### Volume per atom of CaMg3H8 (Immm) as a function of pressure

CaMg3H8 (Immm): the pressure that gives a volume per atom of 10.650 Å³ within 0.060 Å³ is sought. Each run uses MACE-MPA-0 in MACE 0.3.16. Only 0, 1.5, 3, 4.5 and 6 GPa are open for calculation.

Starting at 0 GPa: 11.283 Å³. As pressure lowers the volume per atom, a value that is too high calls for a step toward 1.5 GPa. That run gives 10.925 Å³. Straight-line estimate: 2.7 GPa. Next run at 3 GPa, the nearest available, returns 10.619 Å³. That meets the target of 10.650 Å³ within tolerance. Search closed after three runs.